Find the biaxial strain in the (0001) plane for which the minimum direct gap of AlB5N6 (R32) equals 3.85 eV, within 0.01 eV. The calculations use PBE+D3(BJ) and run in Quantum ESPRESSO. Only the following settings can be computed: -2, -1, 0, +1 and +2 %.

Start with 0 %. The calculation returns 3.79 eV. Too low. With one point we cannot tell which way to move. So we try −1 %. The result is 3.85 eV. The result lies within the tolerance. We are done after two runs.